We looked for the pressure at which the maximum zone-centre phonon frequency without LO shift of Ga2PN (P-4m2) comes to 504 cm⁻¹, allowing a tolerance of 4 cm⁻¹. Each run used PBE in the unnamed code. Calculations are available only at the following settings: 0, 2, 4 and 8 GPa.

The first run, at 8 GPa, gives 514 cm⁻¹. The first run sat at one end of the available settings and its value came out too high. That leaves only the settings on one side, so the next run uses 4 GPa, which gives 496 cm⁻¹. No setting reaches the target within the tolerance. The target of 504 cm⁻¹ lies between the results for 4 GPa and 8 GPa, which are neighbours, but neither is close enough. The nearer one is 4 GPa, with 496 cm⁻¹. A straight line between the two results would hit the target at about 5.8 GPa.